Using PBE as run in GPAW, calculations are performed for YOs2ReSi2 (Cmmm) at several values of the pressure until its lattice parameter c lies within 0.0010 Å of 3.8389 Å. The calculations are possible at the settings 0, 1.5, 3, 4.5 and 6 GPa and at no others.

The initial run is made at 0 GPa and gives 3.8430 Å.

Pressure usually shortens the lattice parameters, as is known from physics. With the current value too high, this fixes the side on which the next setting lies, and 1.5 GPa was therefore run. Its result was 3.8365 Å. Since the target of 3.8389 Å falls between the results for 0 GPa and 1.5 GPa, and these are neighbouring settings, no setting in between is available to try. Neither result is within the tolerance, so the search stops here. The better of the two is 1.5 GPa, with 3.8365 Å, and interpolating linearly gives about 0.9 GPa as the point where the target would be met.